The question addressed is at which pressure the band gap of Mo2Te3Se (P3m1) comes to 0.476 eV, within 0.010 eV. It is answered with LDA calculations in PySCF. The calculations were performed on structures relaxed in advance with rev-vdW-DF2. Runs are possible only at the following settings: 0, 1, 2 and 4 GPa.

The initial calculation is performed at 0 GPa and yields 0.552 eV. 1 GPa was chosen next and gave 0.473 eV. It was selected because the first run, made at an extreme setting, gave a value that was too high, which leaves only the settings on one side. The result is close enough to 0.476 eV, so the search is ended. In total, two runs were made.